The aim is to find the biaxial strain in the (001) plane at which LaAs (rock salt) has a maximum zone-centre phonon frequency without LO shift of 124 cm⁻¹, to within 2 cm⁻¹. Calculations were carried out with PBE in GPAW. Only the following settings can be computed: 0, +1.5, +3 and +4.5 %.

At +3 %, the initial calculation yields 138 cm⁻¹. This is above the target. Since a single run does not show which direction to take, a second run is made at +1.5 %, giving 130 cm⁻¹.

Fitting a straight line to the two most recent points suggests about +0.4 %. The closest setting that can be used is 0 %, where the result is 121 cm⁻¹. Neither 0 % nor +1.5 %, the two neighbouring settings whose results enclose 124 cm⁻¹, comes within the tolerance. The nearer result belongs to 0 % and amounts to 121 cm⁻¹. A linear estimate between the two points gives about +0.5 % for the target.